Screening crystals of space group Cm for a target effective electron mass

Using the unnamed code with PBEsol, the workflow calculates the effective electron mass of 10 crystals of space group Cm one by one until it finds a value of 1.46 mₑ, within 0.02 mₑ.

The following table gives the band gap of the candidates, taken from calculations made earlier.

```
candidate	band gap (eV)
Mg4TeS3	1.83
Al3GaInBP6	0.42
Cd2TeSe	0.32
GaIn3P4	0.65
Ba3SrCaO5	2.26
InBN2	0.87
La2TaSbO8	3.15
Ga3InN4	0.98
Lu3YO6	3.99
AlGaInAs3	0.52
```

For crystals of space group Cm, a larger band gap has mostly been found together with a larger effective electron mass in earlier results. The search uses this to decide which candidate to calculate next.

1. Starting the search, GaIn3P4 is calculated first and gives 0.06 mₑ.
2. With the last result too low, La2TaSbO8 is chosen next for its larger band gap of 3.15 eV. Its calculation gives 1.47 mₑ.

This crystal is therefore the one the search was looking for, and the search ends after two runs.